## Which strain along [0001] under uniaxial stress gives the target density for Ta3AlC2 (P6_3/mmc)

To find out which strain along [0001] under uniaxial stress brought the density of Ta3AlC2 (P6_3/mmc) to 12.52 g/cm³ (within 0.01 g/cm³), I did a series of calculations in VASP 6.6.1 with r2SCAN. The set of settings open to calculation was -2.25, -1.5, -0.75 and 0 %, and nothing else.

My first run was at -0.75 %. It gave 12.47 g/cm³. With the result too low, I used the fact that stretching a crystal usually lowers its density to pick the side of the next step. -2.25 % gave 12.56 g/cm³. From a linear estimate based on the last two runs, the target lay at about -1.58 %. I used -1.5 %, the nearest setting available, and got 12.52 g/cm³. That matched the target of 12.52 g/cm³ within the tolerance, so I stopped.